# Search over biaxial strain in the (010) plane for a target strain normal to the plane of SrNb2C2 (P2/m)

The question here is at which biaxial strain in the (010) plane the strain normal to the plane of SrNb2C2 (P2/m) comes within 0.1 % of -1.3 %. I answered it with r2SCAN calculations in VASP. My runs can be set up at -2, -1, +1 and +2 % and nowhere else.

A first calculation at -1 % gives 0.6 %.

So far the value is too high. Since a crystal that is stretched in a plane usually gets thinner across it, I moved to +1 %, which gives -0.6 %.

A straight line through the last two runs reaches the target at about +2.2 %. The nearest setting available is +2 %, which gives -1.3 %.

The result meets the target of -1.3 % within the tolerance, so the search ends after three runs.